Target: a density of 5.080 g/cm³ for Ga4InAs5 (R3m), within 0.004 g/cm³. I vary the strain along [1-100] under uniaxial stress and calculate with PET-OMat-S, using UPET. I can only run the calculation at -1.6, -0.8, 0, +0.8 and +1.6 %.

I begin with 0 % and get 5.105 g/cm³.

So far the result is too high. I know that stretching a crystal usually lowers its density. That points to +0.8 %, and there I got 5.083 g/cm³.

This result is within the tolerance, so no further runs are needed.